**Which biaxial strain in the (0001) plane brings Si3Ge3Sn2C2 (R3m) to the desired in-plane stress**

At which biaxial strain in the (0001) plane does the in-plane stress of Si3Ge3Sn2C2 (R3m) reach 2.66 GPa, within 0.40 GPa? To answer this I ran calculations with PBE in CP2K. Please keep in mind that the runs are restricted to -2.4, -1.2, +1.2 and +2.4 %.

The starting point was -2.4 %, where the result was -3.74 GPa. With the result too low, I relied on the fact that more stretching needs more tensile stress. That points towards -1.2 %, which gave -1.98 GPa. On a straight line through the two latest runs, the target falls at about +2.0 %. The run at +2.4 %, the closest available, gave 3.70 GPa. The last two runs, joined by a straight line, suggest about +1.7 %. At +1.2 %, the nearest setting available, the result was 1.92 GPa. Neither +1.2 % nor +2.4 % gives a result within the tolerance, although these two settings are neighbours and their results lie on either side of 2.66 GPa. Of the two, +1.2 % comes closest with 1.92 GPa. Interpolating linearly between them would put 2.66 GPa at about +1.7 %.